It is to be determined at which biaxial strain in the (0001) plane the in-plane stress of Mg3Au (P6_3/mmc) reaches −2.5 GPa, within 0.2 GPa. This is answered by calculations with PBE in VASP. Runs are restricted to the settings -1.6, -0.8, +0.8 and +1.6 %.

The first run is made at +0.8 % and gives 1.1 GPa. The next setting is −0.8 %, since the value so far is too high and more stretching needs more tensile stress. The run with −0.8 % returns −1.2 GPa. A straight line through the last two runs reaches the target at about −1.70 %. The nearest available setting, −1.6 %, is used next and gives −2.4 GPa. With this result inside the tolerance, the search is complete after three runs.